Finding a crystal with a set minimum direct gap among crystals that contain antimony

We search 10 crystals that contain antimony for a minimum direct gap of 5.5 eV within 0.2 eV, calculating each candidate separately with GLLB-SC in GPAW. A prior relaxation with PBEsol provides the crystal structures for these calculations.

Each candidate comes with a known mean atomic mass, listed below.

```
candidate	structure	mean atomic mass (u)
Na3SbS4	I-43m	39.87
OsSb2	Pnnm	144.58
Al3Tl3SbAs2P3	P31m	88.22
ScPdSb	half-Heusler	91.05
InAlSb2	F-43m	96.33
KSbF6	Fm-3m	34.36
KNa2Sb	Heusler	51.71
Al2InSb3	I-4m2	89.01
Li2NbSbO6	R-3	32.45
KSbS2	C2/c	56.24
```

Among crystals that contain antimony, a higher mean atomic mass mostly goes with a smaller minimum direct gap, according to earlier results. The search uses this to pick candidates. First, we calculate Al3Tl3SbAs2P3 and obtain 0.4 eV. Since the value is too low, we move to a lower mean atomic mass and calculate Li2NbSbO6 (32.45 u), which yields 5.6 eV. The result falls within the tolerance of the target, so this crystal is the one sought, found after two runs.